Finding the thickness of a hydrogen-capped film with (001) faces at which the minimum direct gap of Ge (diamond) is 1.167 eV, within 0.040 eV, took several PBEsol calculations in VASP, which I describe below. Bear in mind that the calculations can be set up at 5.7, 7.1, 8.5 and 10 Å and at no other settings.

I started at 10 Å and got 1.055 eV.

Since the starting run sat at the extreme end of the range and its result was already too low, the search could only move the other way. I tried 8.5 Å next and got 1.164 eV. Since this lies within the tolerance, the search was complete after two runs.